The band gap of HfSiC2 (P6_3mc) is to reach 0.993 eV, within 0.020 eV, by a suitable choice of strain along [11-20] under uniaxial stress. Calculations with PBEsol in Quantum ESPRESSO 7.5 find it. Only the settings -3, -1.5, 0, +1.5 and +3 % can be used for runs.

A first run at +3 % yields 1.233 eV. Result of the first run: too high, at the end of the range. Hence the search continues on the one remaining side, with +1.5 %, which gives 1.136 eV. Right direction, but not far enough. Going on to 0 % gives 1.005 eV. This lies within the tolerance, so the search ends after three runs.